This search runs through 10 lead-doped crystals to find a substitution energy of 5.43 eV, allowing 0.20 eV. Calculations with PET-OMat-S in UPET are done for one crystal at a time. Earlier calculations give the distance to the site's neighbours for every candidate. The values are as follows.

| candidate | crystal structure | defect | mean distance to neighbours (Å) |
|---|---|---|---|
| BiSb3Te4Se2 | – | Pb-doped, sheet, cell of 20 atoms | 3.1337 |
| Na3Sb | P6_3/mmc | Pb-doped, cell of 24 atoms | 3.4526 |
| BaRh2As2 | I4/mmm | Pb-doped, cell of 25 atoms | 2.7306 |
| GaCuTe2 | R3m | Pb-doped, cell of 28 atoms | 3.0940 |
| NbN | NiAs type | Pb-doped, cell of 36 atoms | 2.4399 |
| GaIn3P4 | Pmm2 | Pb-doped, +1.5% biaxial strain in the (001) plane, cell of 32 atoms | 2.6705 |
| MgIn2 | I4/mmm | Pb-doped, cell of 27 atoms | 3.3138 |
| InP | I-4m2 | Pb-doped, −0.5% biaxial strain in the (001) plane, cell of 32 atoms | 2.6639 |
| Co3PdSi3Ge | R3 | Pb-doped, cell of 32 atoms | 2.7883 |
| Al3Ga3PN5 | P3m1 | Pb-doped, cell of 36 atoms | 2.4571 |

Among lead-doped crystals, a larger distance to the site's neighbours has mostly gone with a lower substitution energy in earlier results. The choice of candidates follows this. Starting with Pb-doped GaIn3P4, the result is 1.26 eV. Since the value is too low, the search moves to a smaller distance to the site's neighbours. Pb-doped NbN, with 2.4399 Å, gives 5.51 eV. The target was 5.43 eV. This crystal meets it within the tolerance, so the search stops here.